WSi2 (I4/mmm): matching a target change in volume per atom by adjusting the pressure

This search asks which pressure gives WSi2 (I4/mmm) a change in volume per atom of -3.990 %, within 0.300 %. The calculations are done with r2SCAN in VASP. Runs can be done at 5, 10, 15 and 20 GPa, but not at any setting in between or beyond.

The first run, at 5 GPa, gives -2.032 %. Starting at one end of the range gave a value above what we want. From here the search can only go one way, so we try 10 GPa. The result is -3.866 %. That meets the target of -3.990 %. The search is complete after two runs.